Finding the strain along [110] under uniaxial stress that gives AlSb (zinc blende) a chosen uniaxial stress

I wanted to know at which strain along [110] under uniaxial stress the uniaxial stress of AlSb (zinc blende) reaches -0.706 GPa, within 0.100 GPa. I answered this with calculations using r2SCAN+rVV10 in VASP. Calculations are possible at -1.6, -0.8, +0.8 and +1.6 % only, and at no other setting.

I started at +0.8 %, which gives 0.667 GPa. The current value is too high. From physics, more stretching needs more tensile stress. The next setting is therefore -1.6 %, and there the value is -1.401 GPa. Drawing a straight line through the last two points puts the target at about -0.79 %. At -0.8 %, the closest available setting, the result is -0.687 GPa. I accepted this value, since it lies within the tolerance, and made no further runs.